Which of 12 crystals that contain antimony has a minimum direct gap of 0.70 eV, within 0.07 eV? To answer this, we calculate the minimum direct gap with RPBE in SIESTA, one candidate at a time. The crystal structures were relaxed beforehand with PBEsol, a different method from the one used for these values.

Each candidate's mean atomic mass is known in advance. The values are as follows.

```
candidate           mean atomic mass (u)
Li2TaSbO6 (R3)                     41.26
Al4Ga4Sb3As5 (Pm)                  70.42
AlGa2SbAs2 (Imm2)                  73.01
Al2SbAs (R3m)                      62.66
Na6BiSbO8 (P2)                     37.29
Al5SbP4 (I-4)                      38.06
Li2BiSbO6 (R3)                     44.06
Ga5SbP4 (I-4)                      59.43
TaV2SbO10 (P4)                     40.33
KAg2SbTe4 (I-42m)                 110.87
Al6Sb3As2P (Pm)                    59.00
Ba8Sb4H2O (I4/mmm)                106.91
```

Among crystals that contain antimony, earlier results show a general pattern: where the mean atomic mass is higher, the minimum direct gap is mostly smaller. This helps guide the search.

Our first choice is Al4Ga4Sb3As5, and its minimum direct gap turns out to be 0.41 eV. That is too low, so the next candidate should have a lower mean atomic mass: Al2SbAs, at 62.66 u. It gives 0.60 eV. A straight line through the last two results puts the target at a mean atomic mass of about 58.58 u. Of the remaining candidates, Al6Sb3As2P comes nearest, with 59.00 u, and gives 0.70 eV. With this result the search ends: this crystal is the one that was looked for.